Here 16 crystals that contain nitrogen are searched for a density of 5.100 g/cm³, within 0.200 g/cm³. PET-OMAD-S runs in UPET take them one after another.

The mean atomic mass is already known for every candidate:

<table>
<tr><th>candidate</th><th>structure</th><th>mean atomic mass (u)</th></tr>
<tr><td>Zr3TiN4</td><td>I4/mmm</td><td>47.20</td></tr>
<tr><td>ZnGeN2</td><td>R-3m</td><td>41.51</td></tr>
<tr><td>Hf3Ti3Mo2N4</td><td>C2</td><td>77.25</td></tr>
<tr><td>ZrNb2MoN4</td><td>P-6m2</td><td>53.63</td></tr>
<tr><td>HfTiN2</td><td>R-3m</td><td>63.59</td></tr>
<tr><td>ScIn3N4</td><td>Pm-3m</td><td>55.68</td></tr>
<tr><td>Ta2V2CN3</td><td>P-6m2</td><td>64.73</td></tr>
<tr><td>Zr3HfN4</td><td>P-3m1</td><td>63.52</td></tr>
<tr><td>Y2ScAlN4</td><td>P4mm</td><td>38.22</td></tr>
<tr><td>Ba3BiN</td><td>P6_3/mmc</td><td>127.00</td></tr>
<tr><td>TaNbN2</td><td>P31m</td><td>75.47</td></tr>
<tr><td>WMo3N2</td><td>Pmm2</td><td>83.28</td></tr>
<tr><td>Y2Sc3N5</td><td>C2/m</td><td>38.27</td></tr>
<tr><td>ZrSnN2</td><td>Ima2</td><td>59.49</td></tr>
<tr><td>YGa4InN6</td><td>Cm</td><td>47.22</td></tr>
<tr><td>In8As4PN3</td><td>R3m</td><td>80.70</td></tr>
</table>

In earlier results on crystals that contain nitrogen, mean atomic masses and densities mostly rise together: a higher mean atomic mass, a higher density. That guides the choice.

To begin, Zr3HfN4 was calculated. It gives 9.068 g/cm³.

Above target, so Y2ScAlN4 is chosen for its lower mean atomic mass of 38.22 u. It yields 5.139 g/cm³.

That matches 5.100 g/cm³ within the tolerance, so this is the crystal.